We search 11 crystals of space group R3 for a crystal with a maximum zone-centre phonon frequency without LO shift of 545.7 cm⁻¹, accepting deviations up to 10.0 cm⁻¹. Each candidate is calculated separately with PBE in the unnamed plane-wave code.

The starting point is the mean nearest-neighbour distance of the candidates, taken from earlier calculations and given in the following table.

| candidate | mean nearest-neighbour distance (Å) |
|---|---|
| TaWMoN3 | 2.1985 |
| Sc2AlN3 | 1.9981 |
| FeCuSn2O6 | 2.0327 |
| Mg5ZnS6 | 2.4205 |
| LiTa2HO6 | 1.7739 |
| MgCdSn2O6 | 2.0907 |
| AlIn2N3 | 2.0097 |
| Ge3Sn3N8 | 1.9115 |
| Li2ZrTeO6 | 1.9725 |
| Si7Sn | 2.3880 |
| La2ScAlO6 | 2.0709 |

For crystals of space group R3, earlier results indicate that a larger mean nearest-neighbour distance mostly comes with a lower maximum zone-centre phonon frequency without LO shift, so the next candidate is picked accordingly.

We begin with Sc2AlN3, and the calculation gives 681.5 cm⁻¹. Because the last result is too high, we move to La2ScAlO6, whose mean nearest-neighbour distance of 2.0709 Å is larger. The calculation yields 603.3 cm⁻¹. The straight line through the last two results hits the target near 2.1245 Å in mean nearest-neighbour distance. Of the crystals left, MgCdSn2O6 is nearest, with 2.0907 Å. It comes out at 588.5 cm⁻¹. The result is above the target, so we continue with TaWMoN3, a candidate with a larger mean nearest-neighbour distance (2.1985 Å), and obtain 540.3 cm⁻¹. Since the value falls inside the tolerance, the search ends here with this crystal as the one sought.